Goal: a band gap of 0.46 eV (tolerance 0.02 eV) for Si3Ge4Sn (Amm2), by adjusting the strain along [010] under uniaxial stress. Method: HSE06 in VASP. Structural relaxation was done separately, with PBEsol, before these runs. I can only run calculations at the following settings: -1.2, 0, +1.2 and +2.4 %.

I began with a run at 0 %, which gave 0.62 eV.

The value is above the target. To find the direction, I tried +2.4 %, which gave 0.42 eV.

Since 0 % and +2.4 % bracket the target, I tried +1.2 %, between them, and got 0.52 eV.

I found no setting that gives 0.46 eV within the tolerance. The settings +1.2 % and +2.4 % are adjacent, and their results lie on either side of the target without reaching it. Of the two, +2.4 % comes closest with 0.42 eV. Interpolating linearly, the target would be reached at about +1.9 %.

For reference, I collect every run from this section below, in the order they were carried out.

| strain (%) | band gap (eV) |
|---|---|
| 0 | 0.62 |
| 2.4 | 0.42 |
| 1.2 | 0.52 |